Mean nearest-neighbour distance of Cu2SiS3 (Cmc2_1) as a function of biaxial strain in the (001) plane

Calculations in SevenNet with SevenNet-l3i5 are used here. They should find the biaxial strain in the (001) plane at which Cu2SiS3 (Cmc2_1) reaches a mean nearest-neighbour distance of 2.1771 Å, within 0.0010 Å. Each run must use one of the listed settings. These are -3, -2, -1 and 0 %.

First try: −2 %. This gives 2.1700 Å. Here the result is too low. It is known that stretching a crystal usually moves its atoms apart. Following this, we try −1 %. It yields 2.1767 Å. It meets the tolerance. In total the search took two runs.